## Target effective electron mass: a search through crystals that contain nitrogen

Among 11 crystals that contain nitrogen, one with an effective electron mass of 0.338 mₑ is sought. The tolerance is 0.020 mₑ. Calculations use PBEsol in the unnamed code and cover one candidate per run. For each candidate, the minimum direct gap was calculated earlier. The table below collects these values.

| candidate | minimum direct gap (eV) |
|---|---|
| Sc2AlInN4 (Cm) | 1.548 |
| ScAlIn4N6 (P3m1) | 0.695 |
| Y2GaInN4 (R3m) | 1.175 |
| Ca4GeN4 (P2_1/c) | 1.465 |
| Al2GaIn3N6 (Cm) | 0.645 |
| ZrCdN2 (P3m1) | 1.338 |
| Au2SeC2SN2 (Pm) | 2.243 |
| SiGeSnN4 (Cm) | 1.105 |
| AlGa4BN6 (P3m1) | 2.428 |
| Ga4InN5 (R-3m) | 0.899 |
| Si3N4 (I-43d) | 4.138 |

For crystals that contain nitrogen, earlier results link the minimum direct gap to the effective electron mass. A larger minimum direct gap mostly means a larger effective electron mass. Candidates are chosen accordingly.

Run 1: ZrCdN2. Result: 0.257 mₑ. Since the value is too low, Sc2AlInN4 follows. Its minimum direct gap of 1.548 eV is larger. The calculation gives 0.523 mₑ. A straight line through the last two results puts the target at a minimum direct gap of about 1.402 eV. Among those left, Ca4GeN4 comes nearest, at 1.465 eV. It gives 0.345 mₑ. This is the crystal looked for. The search concludes.